## Tuning the pressure to reach a chosen volume per atom for LiCd2Ge (F-43m)

We wanted to find the pressure at which the volume per atom of LiCd2Ge (F-43m) came to 18.0 Å³, within 0.1 Å³, and answered this with r2SCAN+D3(BJ) calculations in GPAW. The available settings were 0, 1.5, 3 and 4.5 GPa, and no calculations were made between or beyond them.

We began at 0 GPa and obtained 18.9 Å³. Given a value that was too high, and given that pressure lowers the volume per atom, the search moved to 1.5 GPa. The calculation returned 18.4 Å³.

According to a straight line through the two latest points, the target lay near 2.7 GPa. A run at 3 GPa, as close to this as possible, gave 18.0 Å³. The value was within the tolerance of the target, which ended the search.